# How the strain along [0001] under uniaxial stress sets the mean nearest-neighbour distance of Co2Cu11Ag3 (P3m1)

This section asks which strain along [0001] under uniaxial stress gives Co2Cu11Ag3 (P3m1) a mean nearest-neighbour distance of 2.4801 Å, within 0.0009 Å. Each run is an LDA calculation in VASP 6.6.1. The choice is restricted to the settings -2.4, -1.6, -0.8 and 0 %, since runs are possible at these values only.

Our first run is at -0.8 % and gives 2.4912 Å.
So far the value is too high. Since stretching a crystal usually moves its atoms apart, the next run moves to the side that this points to, with -2.4 %, and gives 2.4795 Å.
That is within the tolerance, so the search stops here.